The question is: what biaxial strain in its plane brings the mean nearest-neighbour distance of ZrS2 (single layer) to 2.533 Å, to within 0.001 Å? The calculations use LDA in GPAW 26.7.0. Only the following settings can be used in a run: -1.5, -0.75, 0, +0.75 and +1.5 %.

Starting at 0 %, the calculation gives 2.528 Å. At this point the result is too low. It is known that stretching a crystal usually moves its atoms apart. Applying this, the next setting is +0.75 %, and the run gives 2.533 Å. This result is within the tolerance, and the search ends after two runs.